Here's a search through 13 crystals that contain germanium for a shear modulus of 61.04 GPa (tolerance 1.00 GPa). Each shear modulus is a SevenNet-0 calculation in SevenNet, done one candidate at a time. For each candidate, the volume per atom is already available from earlier calculations:

<table>
<tr><th>candidate</th><th>structure</th><th>volume per atom (Å³)</th></tr>
<tr><td>ZrSi2GeN4O2</td><td>P1</td><td>13.961</td></tr>
<tr><td>Na8GeSnO6</td><td>P1</td><td>16.497</td></tr>
<tr><td>Ti3CoPd2Ge3</td><td>Amm2</td><td>15.171</td></tr>
<tr><td>SiGe7</td><td>P-43m</td><td>23.169</td></tr>
<tr><td>MgGeN2</td><td>P2_1/c</td><td>12.643</td></tr>
<tr><td>Sc2Al2GeC2</td><td>R3m</td><td>16.292</td></tr>
<tr><td>GeSnPb6C6</td><td>R3m</td><td>20.195</td></tr>
<tr><td>ScGeSbTe4</td><td>Cccm</td><td>30.996</td></tr>
<tr><td>Ba3GeO</td><td>Pm-3m</td><td>32.783</td></tr>
<tr><td>Mn2Al2SiGe</td><td>P4mm</td><td>14.418</td></tr>
<tr><td>Si3GeSn2</td><td>P3m1</td><td>25.639</td></tr>
<tr><td>Hf3VSi4Ge4</td><td>C222</td><td>16.137</td></tr>
<tr><td>Ti3Co3SiGe2</td><td>P-6</td><td>13.553</td></tr>
</table>

Among crystals that contain germanium, the earlier data show volume per atom and shear modulus mostly moving in opposite directions: a larger volume per atom usually means a lower shear modulus. The choice of candidates follows that.

I started with GeSnPb6C6, which gives 15.28 GPa. Too low. Moving to a smaller volume per atom, the next candidate is Ti3Co3SiGe2 (13.553 Å³), which gives 49.05 GPa. Since the result is below the target, I picked a crystal with a smaller volume per atom, MgGeN2 with 12.643 Å³, and got 60.93 GPa. MgGeN2 meets the target with 60.93 GPa, against 61.04 GPa, after three runs.